For Ni (hcp), the strain along [1-100] under uniaxial stress is sought at which the transverse strain equals 0.318 % within a tolerance of 0.050 %. The calculations are done with MEAM in LAMMPS. Calculations can be carried out only at the following settings: -1.6, -0.8, +0.8 and +1.6 %.

The initial calculation at -1.6 % yields 0.442 %.

The current value is too high. It is known that a crystal that is stretched in one direction usually shrinks across it, so the search continues with -0.8 %, which yields 0.216 %.

Since -1.6 % and -0.8 % are adjacent settings whose results enclose the target of 0.318 %, and neither lies within the tolerance, no suitable setting exists. The best available is -0.8 %, giving 0.216 %. A linear estimate between the two results puts the target at about -1.16 %.